This entry determines, by calculations with rev-vdW-DF2 in VASP 6.6.1, the biaxial strain in the (001) plane that brings the volume per atom of BPS4 (I222) to 22.1 Å³ within 0.1 Å³. Only the settings 0, +1.2, +2.4 and +3.6 % may be used for the runs.

At 0 %, the starting point, the result is 21.3 Å³. Given that stretching a crystal usually gives it more volume, a value that is too low points towards +1.2 %. The run at that setting gives 21.6 Å³. From the last two runs, a linear estimate puts the target at about +3.2 %. At +3.6 %, the nearest setting to this, the result is 22.1 Å³. That result lies within the tolerance, and the search is complete.